### Search for the pressure that sets the band gap of Cd4SeS3 (P3m1)

The aim is to find the pressure at which Cd4SeS3 (P3m1) has a band gap of 1.72 eV, within 0.01 eV. The band gap is calculated with HSE06@PBE in GPAW. The geometries were taken from an earlier relaxation with PBE. Calculations are available only at 0, 2, 4 and 8 GPa.

The first run, at 0 GPa, gives 1.55 eV. Settings on only one side remain after the first run, at an extreme setting, returned a value that is too low. Running 2 GPa next gives 1.64 eV.

The last two runs, joined by a straight line, point to about 3.8 GPa. At 4 GPa, the nearest available setting, the result is 1.72 eV. The result lies within the tolerance, so the search stops here.